At what share of Y replaced by Lu does the volume per atom of YBiO3 (P3m1) reach 14.48 Å³, within 0.03 Å³? Calculations with PBE in VASP answer this. Only a limited set of settings is available. It consists of 0, 33.3, 66.7 and 100 %.

We start at 100 %. The result is 14.27 Å³. At the end of the range, the first run gave a value that is too low. That leaves settings on one side only. Next is 66.7 %, which gives 14.47 Å³. Close enough. The target of 14.48 Å³ is reached, and the search ends after two runs.